We look for the pressure at which BaCrSb2 (I4/mmm) has a lattice parameter a of 4.177 Å, within 0.007 Å, using PBEsol in VASP. The set of possible settings is limited to 0, 1.5, 3, 4.5 and 6 GPa.

At 3 GPa, the first result is 4.241 Å.

So far the result is too high, and pressure usually shortens the lattice parameters. That points to 4.5 GPa as the next setting. It gives 4.209 Å.

A linear estimate from the last two runs puts the target near 6.0 GPa. We run at 6 GPa, the closest setting available, and get 4.180 Å.

This result is close enough to 4.177 Å, so we stop here.